Target: a lattice parameter a of 2.9657 Å for AlRh (CsCl type), within 0.0030 Å. I vary the pressure and calculate with rSCAN, using GPAW 26.7.0. My choice is limited to 0, 5, 10 and 15 GPa.

At 0 GPa the result is 2.9866 Å.

The value so far is too high. Since pressure usually shortens the lattice parameters, I moved to 5 GPa, which gave 2.9640 Å.

That meets the target of 2.9657 Å, and I end the search.

If interpolated between runs, 2.9657 Å falls at about 4.62 GPa.